The biaxial strain in the (0001) plane required for Al2GaInN4 (P3m1) to have a minimum direct gap of 1.253 eV, within a tolerance of 0.007 eV, is found through a series of WC calculations in SIESTA 5.4.2. The crystal structures were relaxed beforehand with PBE. Runs can be carried out at -2, -1, 0, +1 and +2 %, and at no other setting.

The first run, at 0 %, gives 1.204 eV. The result lies below the target. Since one run alone does not indicate the direction, a second run follows at -2 %, giving 1.096 eV. Following a straight line through the two latest results leads to about +0.9 %. The nearest setting, +1 %, produces 1.236 eV. The direction was correct but the change too small. A run further on, at +2 %, yields 1.254 eV. With the result inside the tolerance, the search is complete after four runs.